**Finding a crystal with a target band gap among sheets that contain bromine**

Among 12 sheets that contain bromine, I look for a band gap of 3.4 eV within 0.1 eV. Each candidate is calculated in turn with r2SCAN in VASP. The mean nearest-neighbour distance of each candidate is known from earlier calculations and is listed in the table below.

| candidate | mean nearest-neighbour distance (Å) |
|---|---|
| Cd2Br3Cl | 2.74 |
| In2BrCl | 2.87 |
| AgBr | 2.74 |
| Bi2BrCl5 | 2.75 |
| Ge2Sn2P2IBr | 2.60 |
| Bi2Br5Cl | 2.83 |
| Cr2I2Br3Cl | 2.51 |
| CrBr3 | 2.51 |
| CrFeBr6 | 2.51 |
| CoBr2 | 2.59 |
| V2Br3F3 | 2.19 |
| FeBr2 | 2.61 |

For sheets that contain bromine, earlier results indicate that the band gap is mostly larger where the mean nearest-neighbour distance is larger. This guides my choice.

I begin with Ge2Sn2P2IBr and find a band gap of 1.3 eV.

Since the value is too low, the next candidate should have a larger mean nearest-neighbour distance. I take Bi2Br5Cl (2.83 Å), which yields 3.4 eV.

I therefore take this crystal as the one I was looking for, since its result meets the target within the tolerance. In total I made two runs.